The aim is to find the strain along [001] under uniaxial stress giving Nb6CoCu (Pm-3) a volume per atom of 16.50 Å³, accurate to 0.01 Å³. Each run is an r2SCAN calculation in VASP 6.6.1. The set of possible runs is fixed: -1.6, -0.8, 0, +0.8 and +1.6 %.

At 0 %, the first value obtained is 16.35 Å³. The value so far is too low. Since stretching a crystal usually gives it more volume, the next run moves to +0.8 %, which gives 16.42 Å³.

The linear estimate based on the last two results is about +1.71 %, so the next run is at +1.6 %, the nearest available setting. It gives 16.49 Å³. That is within the tolerance, and the search is complete.